### Matching a wanted lattice parameter a across crystals with the cubic perovskite structure

Using the chgnet package with CHGNet 0.3.0+D3(BJ), the workflow calculates the lattice parameter a of 11 crystals with the cubic perovskite structure one by one until it finds a value of 4.8496 Å, within 0.0400 Å. The mean atomic mass of every candidate is already known and is listed in the table below.

```
candidate  mean atomic mass (u)
CsPbF3                     79.4
BaZrO3                     55.3
KNiF3                      31.0
RbMnF3                     39.5
BaSnO3                     60.8
CaSiO3                     23.2
KCdF3                      41.7
RbCdF3                     51.0
CsCdF3                     60.5
CsPbBr3                   116.0
LaAlO3                     42.8
```

Among crystals with the cubic perovskite structure, earlier results show that those with a higher mean atomic mass mostly have a larger lattice parameter a. This guides the choice of the next candidate.

The first calculation, for CsCdF3, yields 4.5258 Å. With the last result too low, BaSnO3 is chosen next for its higher mean atomic mass of 60.8 u. Its calculation gives 4.1610 Å. Contrary to the rule of thumb, BaSnO3 lands further from the target, so the mean atomic mass cannot be the only factor. The search goes on. Since the result lies below the target, a crystal with a higher mean atomic mass is taken next: CsPbF3, at 79.4 u, which gives 4.8627 Å. This crystal is therefore the one the search was looking for, and the search ends after three runs.